## A search among crystals of space group C2/m for a given Young's modulus

The search covers 12 crystals of space group C2/m. The goal is a Young's modulus of 256.7 GPa, within 10.0 GPa. Each candidate is calculated in turn with PET-OMat-S in UPET. The volume per atom of each candidate is known from earlier calculations. The table lists it.

```
candidate     volume per atom (Å³)
Mg2TiMnPt2O8                12.567
HfTa2NbC4                   11.566
GeSn                        23.866
Zr2GaSi3                    17.180
Fe7Ni                       11.485
Zr5C2N3                     12.509
TaAg5                       17.684
Y5Al3N8                     12.956
Zr4V4ReW3                   17.529
ZrNb4N5                     11.310
Al5NiCu4                    13.707
Nb2W3Mo2                    16.578
```

Among crystals of space group C2/m, those with a larger volume per atom mostly have a lower Young's modulus. Earlier results show this. The search uses it.

1. The first calculation, for ZrNb4N5, gives 280.4 GPa.
2. The result lies above the target. Next is Zr5C2N3, with a larger volume per atom of 12.509 Å³. It gives 375.3 GPa.
3. Against the rule of thumb, Zr5C2N3 moved the result further from the target. The volume per atom alone does not settle it. The search continues. Because the result is too high, a candidate with a larger volume per atom followed, namely Nb2W3Mo2 with 16.578 Å³. The calculated value is 252.4 GPa.

This crystal is the one sought. No further candidates need checking.